Searching antimony-doped crystals that contain oxygen for a target substitution energy

This search looks for a substitution energy of 4.43 eV, within 0.30 eV, among 14 antimony-doped crystals that contain oxygen, calculating one candidate at a time with r2SCAN in the unnamed plane-wave code. The table lists the distance to the site's neighbours for each candidate, taken from earlier calculations.

```
candidate   crystal structure                             defect  mean distance to neighbours (Å)
NbBr2O                      –  Sb-doped, sheet, cell of 32 atoms                             2.18
TaBiO4                    P-1         Sb-doped, cell of 24 atoms                             2.46
MgSiO3                   C2/c         Sb-doped, cell of 60 atoms                             1.97
Si3SnO8                  P2/m         Sb-doped, cell of 48 atoms                             2.06
Cu2O                    Pn-3m         Sb-doped, cell of 24 atoms                             2.25
Ti3Pb2O8                 C2/m         Sb-doped, cell of 26 atoms                             1.99
Mg2ZnO3                 P-3m1         Sb-doped, cell of 36 atoms                             2.30
La2CuO4                I4/mmm         Sb-doped, cell of 35 atoms                             2.10
Sr3Ti2O7               I4/mmm         Sb-doped, cell of 48 atoms                             1.96
SnO2                     Pbcn         Sb-doped, cell of 24 atoms                             2.04
KZn2BBr2O3                R32         Sb-doped, cell of 63 atoms                             2.23
Bi2TeO2                I4/mmm         Sb-doped, cell of 25 atoms                             3.75
MgZnSi2O6                  R3         Sb-doped, cell of 40 atoms                             2.07
Si3GeO8                    C2         Sb-doped, cell of 48 atoms                             1.95
```

Earlier results for antimony-doped crystals that contain oxygen show that a larger distance to the site's neighbours mostly goes with a lower substitution energy. This guides the choice.

The first candidate is Sb-doped Cu2O, with a substitution energy of 1.15 eV.

This is too low, so the next candidate has a smaller distance to the site's neighbours: Sb-doped Si3GeO8, at 1.95 Å. It gives 6.85 eV.

Drawing a straight line through the two latest points gives a distance to the site's neighbours near 2.08 Å, so Sb-doped MgZnSi2O6 (2.07 Å) is next. It gives 7.08 eV.

The value of Sb-doped MgZnSi2O6 went the wrong way, so the distance to the site's neighbours does not settle the result on its own. The search continues. A larger distance to the site's neighbours should lower the result, so Sb-doped KZn2BBr2O3 (2.23 Å) follows and gives 3.87 eV.

The last two results, joined by a straight line, place the target at a distance to the site's neighbours of about 2.20 Å. Sb-doped NbBr2O, at 2.18 Å, is nearest and gives 4.46 eV.

With this result, the crystal sought is found after five runs.